### GaAlAs2 (P-4m2): strain along [100] under uniaxial stress required for a given uniaxial stress

Problem: at which strain along [100] under uniaxial stress does the uniaxial stress of GaAlAs2 (P-4m2) reach 1.10 GPa, within 0.10 GPa? Calculations with r2SCAN in the unnamed code answer this. The calculations are restricted to the settings -1, -0.5, +0.5 and +1 %.

Starting at +0.5 % gives 0.59 GPa. The last result is too low, and more stretching needs more tensile stress. Accordingly, +1 % is tried next. It yields 1.17 GPa. The result lies within the tolerance, and the search stops here, after two runs.